PbSe (rock salt): choosing the thickness of a film with (110) faces to reach a target surface energy

For PbSe (rock salt), we search for the thickness of a film with (110) faces that brings the surface energy to 0.51 J/m² within 0.01 J/m². Each run is a PBE calculation in VASP. Keep in mind that calculations can be run only at 6.6, 11, 15.4 and 19.8 Å, so the answer has to be one of these settings.

The search begins at 15.4 Å, with a result of 0.37 J/m². Too low so far. We need a second point to see the trend, and a run at 11 Å gives 0.41 J/m².

Still short of the target, though the direction is right. A run at 6.6 Å gives 0.51 J/m². With this result inside the tolerance, the search is complete. It took three runs in total.